The question is which of 8 crystals of space group I-4m2 has a volume per atom of 21.43 Å³, within 0.50 Å³. The volume per atom is calculated for one candidate at a time with Tersoff in LAMMPS. For all candidates, the mean atomic mass is available beforehand, as listed below.

| candidate | mean atomic mass (u) |
|---|---|
| Si2C3 | 18.44 |
| Si9Ge | 32.54 |
| SiGe5 | 65.21 |
| Si5Ge | 35.51 |
| SiC | 20.05 |
| Si2Ge | 42.93 |
| SiGe9 | 68.18 |
| SiGe2 | 57.78 |

Earlier results show a trend for crystals of space group I-4m2: those with a higher mean atomic mass mostly have a larger volume per atom. Candidates are chosen with this in mind. The first crystal taken up is Si9Ge, and its volume per atom is found to be 20.27 Å³. As the value is too low, a candidate with a higher mean atomic mass is selected, namely Si5Ge, with 35.51 u. Its result is 20.44 Å³. The result lies below the target. Moving to a higher mean atomic mass, the next candidate is Si2Ge (42.93 u), which gives 20.85 Å³. The straight line defined by the two most recent results reaches the target at a mean atomic mass near 53.43 u. Accordingly, SiGe2 is calculated next, its mean atomic mass of 57.78 u being the closest among those left. The result is 21.71 Å³. This result, 21.71 Å³ for SiGe2, satisfies the target, and the search concludes.